Using PBEsol in the unnamed plane-wave code, we look for the biaxial strain in the (001) plane at which LiCl (rock salt) reaches a density of 2.16 g/cm³, allowing 0.01 g/cm³ either way. The available settings are -2, -1, 0, +1 and +2 %, and no others can be run.

The first run, at +1 %, gives 2.14 g/cm³.

Running 0 % next gives 2.17 g/cm³. The choice of side comes from the fact that stretching a crystal usually lowers its density, and the value before it was too low.

The target of 2.16 g/cm³ is met within the tolerance, and the search ends here.